The aim is to find, among 10 films that contain palladium, one with an ionisation energy of 4.99 eV within 0.06 eV. Candidates are calculated one by one using PBEsol in the unnamed plane-wave code. For reference, the table below lists the mean nearest-neighbour distance of every candidate, taken from earlier calculations.

| candidate | crystal structure | film | mean nearest-neighbour distance (Å) |
|---|---|---|---|
| PdPtTe4(010) | P2_1/c | 6.8 Å | 2.675 |
| PdSeS(010) | Pca2_1 | 11.4 Å | 2.267 |
| K4PdPt(11-20) | R-3m | 5.4 Å | 3.116 |
| PdS2(010) | Pbca | 8.4 Å | 2.150 |
| PdSe2(110) | Pa-3 | 4.5 Å | 2.378 |
| ThPdSn(110) | half-Heusler | 9.5 Å | 2.784 |
| TiPdSi2(010) | Pmc2_1 | 4.8 Å | 2.411 |
| ScPdSb(110) | half-Heusler | 8.9 Å | 2.644 |
| TiPdSi(110) | half-Heusler | 10.3 Å | 2.460 |
| PdRuGe2(100) | P2_1 | 4.8 Å | 2.472 |

The search draws on a trend seen in earlier results for films that contain palladium, where a larger mean nearest-neighbour distance mostly comes with a lower ionisation energy. The search starts with TiPdSi(110). Its ionisation energy comes out at 4.21 eV. As the value falls short of the target, a crystal with a smaller mean nearest-neighbour distance is chosen next. This is PdS2(010), at 2.150 Å, and the result is 4.99 eV. That matches the target within the tolerance, and the search stops.